## Identifying a crystal with a given elastic constant C12 among crystals that contain magnesium

Among 15 crystals that contain magnesium, we look for an elastic constant C12 of 101.5 GPa, allowing a tolerance of 4.0 GPa. The elastic constant C12 is computed with MACE-MPA-0 in MACE 0.3.16, one candidate at a time.

The table below lists the formation energy of the candidates, as obtained in earlier calculations.

| candidate | formation energy (eV/atom) |
|---|---|
| MgZnAl4S8 (F-43m) | −1.1036 |
| MgHfO3 (R3c) | −3.3440 |
| MgZnIn4O8 (F-43m) | −1.8461 |
| Mg2ZnS3 (P3m1) | −1.2053 |
| MgSnN2 (I-42d) | −0.3914 |
| MgHfAl2O6 (R3) | −3.2034 |
| Mg10CdPb (P-62m) | −0.0266 |
| MgAg6P4 (P-6m2) | 0.1350 |
| MgAl (R-3m) | 0.0302 |
| BaMg2Bi2 (P-3m1) | −0.6137 |
| MgSnSeC (R3m) | 0.2777 |
| MgS (rock salt) | −1.4309 |
| MgPbS2 (P3m1) | −0.8572 |
| MgAl4HgO8 (F-43m) | −2.6738 |
| MgSnS2 (P4/mmm) | −0.7853 |

Among crystals that contain magnesium, a higher formation energy has mostly gone together with a lower elastic constant C12 in earlier results, and the choice of candidates is guided by this. A first calculation for MgPbS2 yields 27.3 GPa. Because this is too low, the search moves to MgAl4HgO8, a crystal with a lower formation energy of −2.6738 eV/atom. Its result is 140.0 GPa. From the last two results, a linear estimate suggests a formation energy of about −2.0532 eV/atom. We therefore calculate MgZnIn4O8, whose formation energy of −1.8461 eV/atom is the closest left, and obtain 102.8 GPa. No further crystals need to be examined, since this one meets the target within the tolerance.